### Determination of the strain along [001] under uniaxial stress that gives Pb2SeS (P2_1/m) the required volume per atom

The aim is to find the strain along [001] under uniaxial stress at which the volume per atom of Pb2SeS (P2_1/m) reaches 28.559 Å³, within 0.020 Å³. This is determined by calculations with PBE in VASP 6.6.1. Calculations are available only at the following settings: -2.4, -1.2, 0, +1.2 and +2.4 %.

The search begins at +2.4 %, where the result is 28.779 Å³. The present value is too high. As stretching a crystal usually gives it more volume, the appropriate next setting is 0 %. The calculation at this setting gives 28.546 Å³. This value agrees with the target of 28.559 Å³ within the tolerance, so no further run is required.